Among 10 films that contain oxygen, I looked for one with an ionisation energy of 4.43 eV within 0.10 eV, calculating the ionisation energy with r2SCAN+rVV10 in the unnamed plane-wave code for one candidate at a time.

Table 1 lists the band gap of each candidate, taken from earlier calculations.

| candidate | crystal structure | film | band gap (eV) |
|---|---|---|---|
| InHO2(100) | Pmn2_1 | 10.0 Å | 2.21 |
| Y2Si2O7(110) | C2/m | 10.7 Å | 4.81 |
| WO3(100) | P4/ncc | 10.5 Å | 1.85 |
| TaInO4(001) | P2/c | 7.8 Å | 3.21 |
| BeO(101) | P4_2/mnm | 11.6 Å | 6.17 |
| SrW2O6(010) | C2/m | 13.2 Å | 1.68 |
| LaY3O6(11-20) | P3m1 | 7.4 Å | 3.20 |
| Y2ZnNiO6(11-20) | R-3 | 5.4 Å | 0.66 |
| Ca2PtO4(100) | Pbam | 14.3 Å | 0.63 |
| Ca4As2O(100) | I4/mmm | 4.5 Å | 1.23 |

I chose candidates using a trend seen in earlier results for films that contain oxygen: those with a larger band gap mostly also have a higher ionisation energy.

I started the search with SrW2O6(010), whose ionisation energy came out as 6.25 eV. With the result too high, I selected Ca2PtO4(100), which has a smaller band gap of 0.63 eV. It yielded 4.42 eV. The crystal thus meets the criterion, and the search was complete after two runs.